For TaNbPdS6 (single layer), I searched for the biaxial strain in its plane that sets its film height to 3.55 Å, within 0.01 Å, using PW91 in SIESTA. Only the following settings could be computed: 0, +1, +2 and +4 %.

The first calculation, at 0 %, comes out at 3.69 Å. At the edge of the available range, the first setting gives a value above the target. The search is thus restricted to one side. Setting +1 % is tried next and yields 3.65 Å.

Drawing a straight line through the last two results, I expect the target near +3.5 %. I ran the closest available setting, +4 %, and got 3.54 Å. That result lies within the tolerance, so three runs were all it took.